# Search over share of Si replaced by Ge for a target refractive index in Si3N4 (I-43d)

The question addressed here is what share of Si replaced by Ge gives Si3N4 (I-43d) a refractive index of 2.195, within 0.007. It is answered by a sequence of PBEsol calculations in VASP 6.6.1. Calculations are available only at the following settings: 0, 16.7, 50, 83.3 and 100 %.

At 16.7 %, the initial calculation yields 2.209.

As the result exceeds the target and the direction of change is not yet known, a further run follows at 83.3 %, giving 2.353.

The last step moved the value away from the target, so the next run is made on the other side, at 0 %. It gives 2.175.

The search ends without a setting that satisfies the tolerance. The results for 0 % and 16.7 %, which are adjacent among the available settings, bracket the target of 2.195, yet both fall outside the tolerance. The nearest result is 2.209, at 16.7 %. A straight line between the two points meets the target at approximately 10 %.